**Which shear strain ε_xz puts the shortest interatomic distance of Ru (hcp) where we want it**

At what shear strain ε_xz does Ru (hcp) reach a shortest interatomic distance of 2.607 Å, to within 0.002 Å? Calculations with r2SCAN in the unnamed plane-wave code can settle this. Only the following settings are available for the runs: 0, +0.29, +0.57, +0.86, +1.14, +1.43, +1.71 and +2 %.

The run at 0 % is the starting point, and it yields 2.642 Å. Too high on the first try, and that try was already at one end of the range. So the remaining candidates all lie on one side, and the next run uses +0.29 %, giving 2.636 Å.

The linear estimate through the last two runs is about +1.69 %. Running the nearest setting, +1.71 %, gives 2.606 Å. That meets the target within the tolerance, and the search ends here.